# Selection of a crystal with a required ionisation energy from films that contain gallium

This entry records the search for a crystal, among 10 films that contain gallium, with an ionisation energy of 5.143 eV, within 0.040 eV. The ionisation energy is calculated with r2SCAN in VASP 6.6.1, one candidate at a time. All structures used here were previously relaxed with LDA.

Previous calculations give the following values of the band gap for the candidates.

| candidate | crystal structure | film | band gap (eV) |
|---|---|---|---|
| AlGa2Sb3(11-20) | P3m1 | 8.6 Å | 0.81 |
| AlGa4As5(010) | Cm | 4.0 Å | 1.89 |
| AlGaSbAs(11-20) | P3m1 | 8.3 Å | 1.30 |
| Ga3SbAs2(10-10) | – | 10 Å, Sb at the surface | 0.43 |
| GaInN2(11-20) | – | 8 Å, In at the surface | 1.12 |
| GaIn2AsP2(010) | Imm2 | 18.3 Å | 1.34 |
| AlGa4As3P2(11-20) | R3m | 3.9 Å | 1.99 |
| Ga2S3(100) | Imm2 | 12.6 Å | 2.28 |
| GaAlAs2(010) | Cm | 4.0 Å | 2.20 |
| Ga2In2As3P(11-20) | R3m | 10.2 Å | 1.06 |

The search is guided by earlier results for films that contain gallium: in these, a larger band gap is mostly accompanied by a higher ionisation energy. Calculated first, GaAlAs2(010) gives an ionisation energy of 5.877 eV. With the value too high, GaIn2AsP2(010) is chosen next for its smaller band gap of 1.34 eV. The calculation returns 5.171 eV. This is close enough to the target of 5.143 eV, and the search concludes with this crystal after two runs.